Among 9 films that contain phosphorus, the search looks for a minimum direct gap of 0.7 eV, within 0.1 eV. Each candidate is calculated in turn with PBE+D3(BJ) in CP2K 2026.2. The table lists the mean nearest-neighbour distance of every candidate, taken from earlier calculations.

| candidate | crystal structure | film | mean nearest-neighbour distance (Å) |
|---|---|---|---|
| Ga5As2P3(110) | – | 10 Å, As at the surface | 2.3556 |
| Al2AsP(11-20) | R3m | 9.9 Å | 2.3697 |
| Al4As3P(10-10) | – | 14 Å, P at the surface | 2.3975 |
| CaCd2P2(11-20) | P-3m1 | 4.3 Å | 2.6624 |
| InP(110) | zinc blende | 6.3 Å | 2.5528 |
| GaP(110) | – | 10 Å, P at the surface | 2.3432 |
| SrCd2SbP(11-20) | – | 9 Å, P at the surface | 2.7862 |
| Al2GaB3P3N3(10-10) | P31m | 14.3 Å | 1.7366 |
| AlGa2In3As3P3(10-10) | P31m | 6.2 Å | 2.4469 |

Among films that contain phosphorus, a larger mean nearest-neighbour distance has mostly gone with a smaller minimum direct gap in earlier results, and the choice follows this. First: Ga5As2P3(110), with a minimum direct gap of 1.4 eV. Above the target. A larger mean nearest-neighbour distance is tried with SrCd2SbP(11-20) (2.7862 Å), which gives 0.5 eV. The last two results, on a straight line, call for a mean nearest-neighbour distance near 2.6905 Å. CaCd2P2(11-20) comes closest with 2.6624 Å and gives 1.1 eV. No match found. The expected mean nearest-neighbour distance runs from 2.6624 Å to 2.7862 Å, based on the results so far and the search rule. No untried candidate lies in this interval. The nearest result was that of SrCd2SbP(11-20), at 0.5 eV.